### Crystals that contain beryllium: search for a given volume per atom

Goal: find among 10 crystals that contain beryllium a crystal whose volume per atom is 16.937 Å³, within 0.600 Å³. Each candidate was calculated separately with MACE-MPA-0 in MACE. Each candidate's mean atomic mass was available before the search:

| candidate | structure | mean atomic mass (u) |
|---|---|---|
| BeGeP2 | I-42d | 36 |
| Be2Cd2TeS3 | P3m1 | 58 |
| BeSiCO | Pmm2 | 16 |
| LiBeAs | P4/nmm | 30 |
| Zn2Be2Te3S | Cm | 70 |
| Zn2Be | Amm2 | 47 |
| BeReN2 | P6_3/mmc | 56 |
| Be2GeSnBi4 | I-4 | 131 |
| BeCd3S4 | I-42m | 59 |
| Be2Ge | antifluorite | 30 |

Earlier results for crystals that contain beryllium showed that those with a higher mean atomic mass mostly have a larger volume per atom. This guided the choice of candidates.

We started with BeReN2, which gave 8.343 Å³. The result fell short of the target, so we went to Be2GeSnBi4, whose mean atomic mass of 131 u is higher. It gave 29.585 Å³. Since the result was too high, we chose Zn2Be2Te3S, with a lower mean atomic mass (70 u). Its result was 23.656 Å³. This was too high, so a crystal with a lower mean atomic mass came next: Be2Cd2TeS3, whose mean atomic mass is 58 u. It gave 21.565 Å³. The search was closed after four runs without finding a suitable crystal. To reach 16.937 Å³, the mean atomic mass would have had to lie between 56 u and 58 u, going by the rule and the results obtained. The untried candidates all fell outside this range. The closest value recorded was 21.565 Å³, for Be2Cd2TeS3.